For MgZnGe2O6 (R3), we search for the biaxial strain in the (0001) plane that gives a minimum direct gap of 2.43 eV within 0.07 eV, calculating each setting with PBEsol in VASP. Keep in mind that calculations are available only at 0, +1.5, +3 and +4.5 %, so the answer has to be one of these settings.

A first run at +3 % gives 2.59 eV. This is too high, and one run does not tell us which way to go. A second run at 0 % gives 3.06 eV. Fitting a straight line to the last two results suggests +4.0 %. Rounding to the nearest available setting, we run +4.5 % and get 2.22 eV. There is no setting that works. The target of 2.43 eV falls between the results of the neighbouring settings +3 % and +4.5 %, and neither result is close enough. We take +3 %, the closer of the two, which gives 2.59 eV. Connecting the two results with a straight line, the target is reached at about +3.6 %.